Which of 12 crystals that contain tin has a mean nearest-neighbour distance of 2.4158 Å, within 0.0500 Å? The mean nearest-neighbour distance is calculated with PBE in CP2K, one candidate at a time.

For each candidate, the mean atomic mass is already available:

| candidate | mean atomic mass (u) |
|---|---|
| ZrSi2SnO8 (Pm) | 32.84 |
| SnSiO4 (P6_3mc) | 35.13 |
| Li5Sn2 (R-3m) | 38.87 |
| Ba2SrSn3O9 (Cmmm) | 57.49 |
| Ge4SnPb3 (P-43m) | 128.85 |
| CaSn3 (Cu3Au type) | 99.05 |
| Ge3Sn (R3m) | 84.15 |
| CuAg3Sn2 (Immm) | 104.10 |
| Ge2SnTe3 (I4/mmm) | 107.80 |
| WSn3O8 (P2) | 55.66 |
| MgCdSn2O6 (R3) | 47.01 |
| GeSnSb2Te5 (Cm) | 119.21 |

Earlier results for crystals that contain tin show that those with a higher mean atomic mass mostly have a larger mean nearest-neighbour distance. This guides the choice of the next candidate.

First comes CuAg3Sn2, with a mean nearest-neighbour distance of 2.8182 Å. That is too high, so the next candidate has a lower mean atomic mass: Ge3Sn, with 84.15 u. It gives 2.5501 Å. Too high. The search moves to a lower mean atomic mass and takes Ba2SrSn3O9 (57.49 u). Its result is 2.2626 Å. The search ends without a match. Based on the results so far and the rule that guided the search, the wanted crystal should have a mean atomic mass between 57.49 u and 84.15 u. None of the untried candidates falls in that range. The closest result was that of Ge3Sn, at 2.5501 Å.